# Selecting among films that contain rubidium by ionisation energy

Which of the 8 films that contain rubidium has an ionisation energy of 6.2 eV? A result within 0.2 eV is accepted, and the ionisation energy is obtained for each candidate separately from r2SCAN calculations in the unnamed plane-wave code.

The table below lists the mean nearest-neighbour distance of the candidates, taken from earlier calculations.

```
candidate         crystal structure                    film  mean nearest-neighbour distance (Å)
RbF(001)                  rock salt                  23.0 Å                                2.796
CsRb4Ca2As3(100)             I4/mmm                  10.9 Å                                3.293
Rb3As(0001)                P6_3/mmc                   5.4 Å                                3.624
Rb2Se(110)             antifluorite                  17.2 Å                                3.428
RbSbF6(11-20)                   R-3                   3.9 Å                                2.002
Rb2SiI5Br(100)                 I4mm                   3.9 Å                                2.849
RbKY2F8(11-20)                    –  8 Å, Rb at the surface                                2.263
CsRbO2(100)                    Imm2                  10.5 Å                                2.163
```

For films that contain rubidium, earlier results indicate that the ionisation energy is mostly lower where the mean nearest-neighbour distance is larger. This trend is used in choosing the next candidate. The first candidate chosen is Rb2Se(110). Its ionisation energy is calculated as 3.5 eV. The value lies below the target. A candidate with a smaller mean nearest-neighbour distance is therefore needed, and Rb2SiI5Br(100), with 2.849 Å, is calculated, giving 5.8 eV. From a linear estimate based on the last two results, the target should be met at a mean nearest-neighbour distance near 2.748 Å. The closest candidate left is RbF(001), with 2.796 Å, for which 6.1 eV is obtained. This result is within the tolerance of the target, so the search among the crystals is complete.